### Screening crystals that contain gallium for a target band gap

The question is which of 12 crystals that contain gallium has a band gap of 3.190 eV, within 0.100 eV. I calculate the band gap with r2SCAN in the unnamed plane-wave code, one candidate at a time. All structures used here had already been relaxed with PBEsol.

Known values of the mean atomic mass for all candidates:

| candidate | structure | mean atomic mass (u) |
|---|---|---|
| AlGa2BAs2N2 | Pm | 44 |
| GaAlN2 | P3m1 | 31 |
| Lu4AlGaIn4N10 | Pm | 70 |
| AlGa4N5 | R3m | 38 |
| Al3GaIn2N6 | Cm | 39 |
| Y3ScGa2N6 | Cm | 45 |
| CeGaNi2As | I4mm | 80 |
| GaInAsN | Pmc2_1 | 68 |
| Cr4GaSe8 | F-43m | 70 |
| Al2GaN3 | Cmc2_1 | 28 |
| AlGa4Sb5 | R3m | 91 |
| AlGa2BP4 | P3m1 | 38 |

Earlier results for crystals that contain gallium show that those with a higher mean atomic mass mostly have a smaller band gap. This relation guides the choice among the candidates.

Starting with Al3GaIn2N6, I obtain a band gap of 2.066 eV.

Below the target, so next comes Al2GaN3, whose mean atomic mass is lower at 28 u. It gives 3.900 eV.

A straight line through the last two points gives a target mean atomic mass of roughly 32 u. Among those left, GaAlN2 is closest at 31 u, and its result is 3.214 eV.

That matches the target of 3.190 eV, and the search ends after three runs.